Calculations with PET-OMat-S in UPET were used to find the share of Zr replaced by Hf at which the lattice parameter c of ZrAlNi (P-62m) came to 3.513 Å, to within 0.004 Å. Runs were available for 0, 33.3, 66.7 and 100 %, and only for these.

Starting at 33.3 %, the calculation returned 3.500 Å. A second run was made at 66.7 %, because the value was too low and one run did not show the direction. This run gave 3.472 Å.

The direction of the last step was wrong. A run at 0 %, on the other side, gave 3.522 Å. The search ended without a setting within the tolerance. Settings 0 % and 33.3 %, which were neighbours, gave results on either side of 3.513 Å. 0 % came closest with 3.522 Å. Linear interpolation between them placed the target at about 14 %.